Choosing among crystals that contain cadmium by their Young's moduli

Among 11 crystals that contain cadmium, we look for one with a Young's modulus within 4.0 GPa of 67.1 GPa. Calculations with SevenNet-0 in SevenNet 0.13.0 are run for one candidate at a time.

For each candidate the volume per atom is already known from earlier calculations:

```
candidate                   volume per atom (Å³)
MgZn4CdO6 (P3m1)                            13.1
Cd2GeSnO6 (R3)                              12.7
CsCdCl3 (cubic perovskite)                  30.5
CaMg2CdTe4 (Cm)                             37.5
CdSnO3 (R32)                                13.5
RbCdBr3 (cubic perovskite)                  34.7
CdRh2GePb2 (Fmm2)                           20.7
LiCdF3 (cubic perovskite)                   17.2
Cd2Co6CN (P4/mmm)                           11.1
Cd3Hg3Se2S4 (Cm)                            27.9
Zn2Cd2TeSe3 (P3m1)                          28.2
```

For crystals that contain cadmium, earlier results show that volume per atom and Young's modulus mostly move in opposite directions: a larger volume per atom usually means a lower Young's modulus. The choice follows from this. First, LiCdF3 is calculated. The result is 39.2 GPa. Since the value is too low, we choose Cd2Co6CN, whose volume per atom is smaller, at 11.1 Å³. Its result is 176.5 GPa. A linear estimate based on the last two results points to a volume per atom of about 16.0 Å³. We take CdSnO3, whose volume per atom of 13.5 Å³ is closest among those left, and get 121.3 GPa. We can now state the result of the search. Based on what has been computed and on the rule that directed the choices, the volume per atom we are looking for lies between 13.5 Å³ and 17.2 Å³. No untried candidate falls within these limits. The closest result remains that of LiCdF3, at 39.2 GPa.